## Search among crystals that contain tungsten for a given formation energy

Which of 15 crystals that contain tungsten has a formation energy of -2.34 eV/atom, within 0.10 eV/atom? The formation energy is calculated with PBEsol in Quantum ESPRESSO 7.5, one candidate at a time.

Values of volume per atom for the candidates are known from earlier calculations and are given in the following table.

| candidate | structure | volume per atom (Å³) |
|---|---|---|
| ZrW5N6 | C2/m | 10.7 |
| TiWSeS | P3m1 | 15.1 |
| NbW7 | Pm-3 | 16.2 |
| W3PN2 | R32 | 11.7 |
| NbWCN | I-4m2 | 10.4 |
| AlIrWMo | Pmmm | 14.6 |
| TiW | Cmmm | 15.6 |
| TaWMo2C4 | P3m1 | 10.5 |
| Sr2MgWO6 | I4/m | 12.3 |
| Re3W | P-6m2 | 14.9 |
| V3WO8 | C2/m | 10.1 |
| Al3Ga3WO12 | R3 | 9.6 |
| Ti2W5 | Fmmm | 15.6 |
| WMo5N6 | C2/m | 9.8 |
| Ta2MnCrW2 | C2/m | 15.1 |

Among crystals that contain tungsten, earlier results indicate that a larger volume per atom mostly goes with a higher formation energy. The choice of candidates was guided by this. AlIrWMo is calculated first: -0.26 eV/atom. To bring the value down, Al3Ga3WO12 is calculated (volume per atom 9.6 Å³, smaller): -2.34 eV/atom. With this result the search ends, since this crystal is the one being looked for.